Using SIESTA and vdW-DF, we look for the thickness of a film with (110) faces at which the calculated maximum atomic spin moment of TiCo (CsCl type) equals 0.33 μB, allowing a deviation of 0.03 μB. Before these calculations, all structures were relaxed with a different method, PBE. Keep in mind that runs are available only at 4.2, 6.3, 8.4 and 10.5 Å, so the answer has to be one of these values.

Our first run is at 6.3 Å, and it comes out at 0.20 μB. The value lies below the target. Since one run does not show the direction, we try 10.5 Å next, which gives 0.54 μB. Since the results at 6.3 Å and 10.5 Å bracket the target, the next run is at 8.4 Å, in between, and gives 0.34 μB. Since the value now falls within the tolerance, no further runs are needed, and the search finishes after three runs.

The table below lists every run described above, in the order in which it was carried out.

```
thickness (Å)  max. spin moment of an atom (μB)
6.3                                        0.20
10.5                                       0.54
8.4                                        0.34
```